Calculations with G0W0@PBE in VASP 6.6.1 were used to determine the biaxial strain in the (001) plane at which the minimum direct gap of WO3 (P4/nmm) reaches 1.246 eV, within 0.002 eV. Prior to these calculations, all structures were relaxed with PBEsol. No settings other than -3, -2, -1 and 0 % were considered in the calculations.

The search is started at 0 %, where 1.129 eV is obtained. The extreme setting used first gave too low a value. Consequently, only the settings on one side were left to be tried, and the run with -1 % followed, yielding 1.192 eV. The last two runs, joined by a straight line, place the target at about -1.9 %. At -2 %, the nearest setting available, 1.241 eV is obtained. Since the target was approached but not reached, the setting is moved further, to -3 %. This gives 1.247 eV. The target 1.246 eV is thereby reached within the tolerance, and no further runs were made.